### Searching over the biaxial strain in the (110) plane for a wanted strain normal to the plane of CdZnS2 (P-4m2)

For CdZnS2 (P-4m2), we want to find the biaxial strain in the (110) plane at which the strain normal to the plane comes to 0.77 %, within 0.10 %. We answer this with calculations using SevenNet-l3i5 in SevenNet 0.13.0. It helps to know from the start that runs are possible only at -1, -0.5, +0.5 and +1 % and at no setting in between.

As a starting point we choose -1 %, and the calculation gives 1.39 %. At this point the result is too high. Here a basic fact helps us: a crystal that is stretched in a plane usually gets thinner across it. Following it, we choose -0.5 % for the next run and obtain 0.70 %. Because this is within the tolerance, the search is finished after two runs.